Among 9 point defects in crystals that contain selenium, one with a maximum gap near the Fermi level of 1.4 eV within 0.1 eV is searched for. Each candidate is calculated in turn with PBEsol using the unnamed code.

From previous calculations, the distance to the site's neighbours is available for each candidate. These values are given below.

| candidate | crystal structure | defect | mean distance to neighbours (Å) |
|---|---|---|---|
| InSe | – | Ga-doped, sheet, cell of 32 atoms | 2.519 |
| ScBiSb2Se6 | – | Cd-doped, sheet, cell of 40 atoms | 3.080 |
| K3NaSe2O8 | P-3m1 | Te-doped, cell of 42 atoms | 1.824 |
| MgSe | rock salt | Ge-doped, cell of 54 atoms | 2.763 |
| CdSe | zinc blende | Bi-doped, cell of 32 atoms | 2.833 |
| Zn4CdTe4Se | Imm2 | Ag-doped, cell of 50 atoms | 2.659 |
| Mg2Cd3Te3Se2 | Cm | Br-doped, cell of 30 atoms | 2.874 |
| IrSnSe | P2_1/c | Bi-doped, cell of 36 atoms | 2.728 |
| MgHgTeSe | R3m | Sb-doped, cell of 28 atoms | 2.733 |

Among point defects in crystals that contain selenium, a larger distance to the site's neighbours has mostly been found together with a smaller maximum gap near the Fermi level in earlier calculations, and the search is guided accordingly.

For Sb-doped MgHgTeSe, the first candidate, the maximum gap near the Fermi level comes out as 0.3 eV. This is too low, so a crystal with a smaller distance to the site's neighbours is taken next: Ga-doped InSe, with 2.519 Å. It gives 1.7 eV. From a straight line through the two latest results, a distance to the site's neighbours of about 2.565 Å is expected. Of the remaining crystals, Ag-doped Zn4CdTe4Se (2.659 Å) is nearest, giving 1.0 eV. For the target of 1.4 eV, the search was concluded without a result. It is inferred from the computed values and the search rule that a distance to the site's neighbours between 2.519 Å and 2.659 Å would be needed. No untried candidate is found in that window. The closest computed value, 1.7 eV, belongs to Ga-doped InSe.